Problem: which of 15 crystals of space group Fmm2 has a Debye temperature of 304.1 K, within 10.0 K? The Debye temperature is calculated for one candidate at a time with PET-OMAD-S in UPET 0.3.1. The volume per atom of each candidate is known from earlier calculations and is listed in the table below.

| candidate | volume per atom (Å³) |
|---|---|
| Na3As2PI2 | 32.2 |
| Si3Sn | 24.5 |
| Al4In4Sb7As | 30.8 |
| In8AsP7 | 25.7 |
| NbWMoSi6 | 13.7 |
| Cs2Au2Br3Cl3 | 30.9 |
| Li3PSe2S2 | 20.7 |
| Mg2Zn2Te3Se | 28.9 |
| Zr3WSi2 | 17.4 |
| Zn4Cd2Hg2P4Br3Cl | 25.4 |
| Si2GeSn | 25.3 |
| NbWMo5 | 15.7 |
| Ca4Li4SbAs2P | 21.4 |
| Al2In2SbAs3 | 26.9 |
| Cs2Cu2Br3Cl3 | 27.6 |

Here we rely on earlier results for crystals of space group Fmm2, in which a larger volume per atom mostly goes together with a lower Debye temperature. We begin with NbWMo5 and obtain 372.6 K. To bring the result down, the search picks a crystal with a larger volume per atom: Zr3WSi2 (17.4 Å³). It gives 414.3 K. Against the rule of thumb, the result for Zr3WSi2 moved away from the target, so volume per atom is not all that counts. The search continues. To bring the value down, Ca4Li4SbAs2P is calculated (volume per atom 21.4 Å³, larger): 345.5 K. The last two results, joined by a straight line, point to a volume per atom of about 23.8 Å³. Nearest among those left is Si3Sn (24.5 Å³), which yields 336.4 K. Too high, then. Next is In8AsP7, whose volume per atom of 25.7 Å³ is larger, and it yields 283.2 K. A straight line through the last two results puts the target at a volume per atom of about 25.2 Å³. Of the remaining candidates, Si2GeSn (25.3 Å³) comes nearest and gives 297.2 K. Here we have found the crystal in question, and no further run is needed.